At which biaxial strain in the (001) plane does the density of BaHf2PbO6 (P4/mmm) reach 9.77 g/cm³? We allow a tolerance of 0.02 g/cm³ and find the answer with PBEsol calculations in VASP. Only the following settings are open to us for calculations: -2.4, -1.6, -0.8 and 0 %. Any answer must come from one of these.

To start, we run the calculation at 0 %. It gives 9.42 g/cm³. At this point the result is too low. Here a basic fact helps us: stretching a crystal usually lowers its density. Following it, we choose -0.8 % for the next run and obtain 9.53 g/cm³. A linear estimate from the last two runs puts the target at about -2.55 %. The nearest setting we can use is -2.4 %, which gives 9.76 g/cm³. This is close enough to the target of 9.77 g/cm³, so the search ends after three runs.